# Target lattice parameter b of GaInTe2 (I222) by varying the pressure

Using UPET and PET-OMat-S, we sought the pressure at which the lattice parameter b of GaInTe2 (I222) comes to 8.31 Å, with a tolerance of 0.01 Å. No setting other than 0, 0.5, 1 and 2 GPa can be run.

At 1 GPa, the starting value is 8.24 Å.

The value so far is too low. Since pressure usually shortens the lattice parameters, the next setting is 0.5 GPa, which gives 8.31 Å.

That matches 8.31 Å within tolerance, so the search stops here, after two runs.